The aim is to find the pressure at which GaInP2 (P3m1) has a density of 4.602 g/cm³ (within 0.004 g/cm³), using PBEsol calculations carried out with VASP. Only the settings 0, 0.5, 1 and 1.5 GPa were accessible in the calculations.

A value of 4.511 g/cm³ is obtained in the first run, at 0 GPa. So far the result is too low, and pressure raises the density. The search therefore moves to 0.5 GPa, where the value is 4.542 g/cm³. The linear estimate based on the last two runs is about 1.47 GPa. Running at the nearest available setting, 1.5 GPa, yields 4.601 g/cm³. That is close enough to 4.602 g/cm³, and the search concludes after three runs.